### Determination of the biaxial strain in the (10-10) plane that gives GeO2 (P3_221) a specified density

For GeO2 (P3_221), the biaxial strain in the (10-10) plane is varied until the calculated density equals 4.13 g/cm³ within 0.01 g/cm³. All runs use PBE in VASP. Only the following settings can be evaluated: -2, -1, 0, +1 and +2 %.

A first calculation at 0 % yields 4.03 g/cm³. At this stage the result is too low. It is known that stretching a crystal usually lowers its density. The search therefore moves to -1 %, where the value is 4.08 g/cm³. The linear estimate based on the last two runs is approximately -2.0 %. The closest setting that can be used is -2 %, and it yields 4.13 g/cm³. This satisfies the tolerance, and the search is concluded.